Strain normal to the plane of Mg2ZnO3 (P-3m1) as a function of biaxial strain in the (0001) plane

This search seeks the biaxial strain in the (0001) plane at which the strain normal to the plane of Mg2ZnO3 (P-3m1) equals −1.154 % within 0.200 %, computed with rigid-ion Morse in LAMMPS 22 Jul 2025. The accessible settings are restricted to -2.4, -1.2, +1.2 and +2.4 %.

At −1.2 %, the result is 0.749 %. With the value too high, the next step follows from physics: a crystal that is stretched in a plane usually gets thinner across it. Hence +2.4 %, giving −1.503 %.

Between −1.2 % and +2.4 % lies the target, and at +1.2 %, between them, the value is −0.752 %. No setting meets the target of −1.154 %. It lies between the results for the neighbours +1.2 % and +2.4 %, both outside tolerance. +2.4 % comes closest, at −1.503 %, and a straight line between the two gives about +1.8 %.